Using MACE-MPA-0 in MACE 0.3.16, we calculate the density of 15 crystals that contain gadolinium one at a time until we find one at 7.21 g/cm³, within 0.10 g/cm³.

Below is the mean atomic mass of each candidate, which is available before any of the new calculations.

| candidate | mean atomic mass (u) |
|---|---|
| NaGdO2 (I4_1/amd) | 53.1 |
| GdZn (CsCl type) | 111.3 |
| GdYO2 (R3m) | 69.5 |
| GdTlHg (P6_3/mmc) | 187.4 |
| GdAl3Cu (I4mm) | 60.3 |
| GdTiSO2 (P4/mmm) | 53.8 |
| GdScO3 (Pnma) | 50.0 |
| GdNi3B (Pm-3m) | 68.8 |
| Gd2O3 (P-4m2) | 72.5 |
| GdGa2InO6 (Cm) | 50.8 |
| Gd3GaO6 (R3) | 63.7 |
| GdGa3B4O12 (R32) | 30.1 |
| Gd2CuS4 (I4/mmm) | 72.3 |
| GdErV2O8 (I-4m2) | 46.2 |
| GdNiSb (half-Heusler) | 112.6 |

A useful guide comes from earlier results for crystals that contain gadolinium: where the mean atomic mass is higher, the density is mostly higher as well.

We started with GdErV2O8, which gives 5.49 g/cm³. That is too low, so the next candidate should have a higher mean atomic mass. We chose Gd2O3, whose mean atomic mass is 72.5 u, and it gives 7.20 g/cm³. This is within the tolerance, so this crystal is the one sought.